### Screening crystals of three elements for a specified volume per atom

Of 10 crystals of three elements, which reaches a volume per atom of 20.5 Å³, within 0.5 Å³? Calculations with PBE+U in VASP answer this, one candidate at a time. The candidates and their known mean atomic mass are as follows.

```
candidate	structure	mean atomic mass (u)
Gd5In11Ni6	Cmmm	109
Gd4Rh9Si5	R-3m	94
Ca4CrO6	C2/c	28
Na3FeO3	P2_1/c	25
LaCrO3	Pnma	48
MnMoO4	P2/c	36
Eu3AlSb3	Cmce	121
Tl2FeF4	P4_122	77
Zn2TeS	P-4m2	73
Ni3PdF8	R-3	36
```

Among crystals of three elements, those with a higher mean atomic mass have mostly had a larger volume per atom in earlier results, and the search uses this.

1. MnMoO4 is calculated first and gives 11.9 Å³.
2. The value falls short of the target, so the next candidate has a higher mean atomic mass. Tl2FeF4, at 77 u, gives 20.2 Å³.

That is close enough to the target, and this crystal is the one looked for.